Locating a crystal with a set substitution energy among aluminium-doped crystals that contain phosphorus

This report covers a search among 13 aluminium-doped crystals that contain phosphorus for a substitution energy of −0.331 eV within 0.040 eV. Each candidate is calculated separately with PET-OMat-S in UPET.

Earlier calculations give the following values of change in volume per atom for the candidates.

| candidate | crystal structure | defect | change in volume (%) |
|---|---|---|---|
| Ga5InP6 | P3m1 | Al-doped, cell of 36 atoms | −0.015 |
| Ga5As3P2 | R3m | Al-doped, cell of 30 atoms | −0.084 |
| La3BePS4 | P-43m | Al-doped, cell of 36 atoms | 1.425 |
| Ga4In3P7 | Cm | Al-doped, cell of 28 atoms | −1.682 |
| Ba3Zn2Au2P4 | P-3m1 | Al-doped, cell of 44 atoms | 0.161 |
| InPt5P | P4/mmm | Al-doped, cell of 28 atoms | −1.261 |
| Ga4In2As5P | Pmm2 | Al-doped, cell of 24 atoms | −0.148 |
| Cd2Sn2AsP3 | C2 | Al-doped, cell of 32 atoms | −1.103 |
| SrZn2P2 | P-3m1 | Al-doped, cell of 30 atoms | 0.200 |
| InBP2 | R3m | Al-doped, cell of 28 atoms | −1.842 |
| CdGeP2 | R3m | Al-doped, cell of 28 atoms | −0.805 |
| SnP | rock salt | Al-doped, cell of 32 atoms | −1.612 |
| GaP | I-4m2 | Al-doped, +2.4% biaxial strain in the (001) plane, cell of 32 atoms | −0.003 |

Among aluminium-doped crystals that contain phosphorus, a larger change in volume per atom has mostly gone with a higher substitution energy in earlier results, and the search uses this to choose the next candidate.

The first candidate is Al-doped InBP2. Its substitution energy comes out as −1.451 eV.

Below target. The next candidate, Al-doped SrZn2P2, has a larger change in volume per atom of 0.200 % and returns −0.057 eV.

The last two results, joined by a straight line, point to a change in volume per atom of roughly −0.201 %. Next: Al-doped Ga4In2As5P (−0.148 %), result −0.337 eV.

This crystal meets the target, and no further candidates need to be checked.